### Finding a given elastic constant C44 within crystals that contain silver

Among 12 crystals that contain silver, one with an elastic constant C44 of 79 GPa, within 3 GPa, is sought. Each candidate gets a separate PBEsol calculation in VASP. For each candidate, the formation energy from earlier calculations is as follows:

| candidate | formation energy (eV/atom) |
|---|---|
| TiAg3 (Cu3Au type) | 0.21 |
| ScAg (CsCl type) | -0.30 |
| Ag2PbS2 (P-3m1) | -0.22 |
| Ag3IBr2 (I4/mmm) | -0.35 |
| Cu3Ag (Cu3Au type) | 0.07 |
| LaAg3B2 (P6/mmm) | 0.35 |
| Cs2InAgBr6 (Fm-3m) | -1.29 |
| Zn2AlAgTe4 (I-42m) | -0.34 |
| Sc2CuAgO4 (P-6m2) | -2.39 |
| Na2AgSn (F-43m) | -0.14 |
| Ca2InAgSe4 (I-42m) | -1.02 |
| AlGaAg2Se4 (I-4) | -0.49 |

In earlier results for crystals that contain silver, those with a higher formation energy mostly have a higher elastic constant C44. The choice of candidate follows this trend. The first candidate is ScAg, with an elastic constant C44 of 48 GPa. Since the result lies below the target, LaAg3B2 comes next, with a higher formation energy of 0.35 eV/atom. Its value is 77 GPa. This crystal fits the target, and no further candidates are needed.